Target for Si3C (R3m): a mean nearest-neighbour distance of 1.9640 Å, within 0.0010 Å. I change the thickness of a film with (11-20) faces and calculate each setting with Tersoff in LAMMPS 22 Jul 2025. The settings open to me are 5, 6.7, 8.3 and 10 Å, and nothing else.

The first run, at 10 Å, gives 1.9875 Å.

My starting point was already at the end of the range, and the result there was too high. That leaves only one direction to go, so the next run was 8.3 Å, which gave 1.9832 Å.

Still short of the target after a step the right way. I tried 6.7 Å, further on: 1.9714 Å.

Closer, but not there yet. Going further in the same direction, 5 Å gives 1.9646 Å.

Good enough: the result is within tolerance, and I made four runs in total.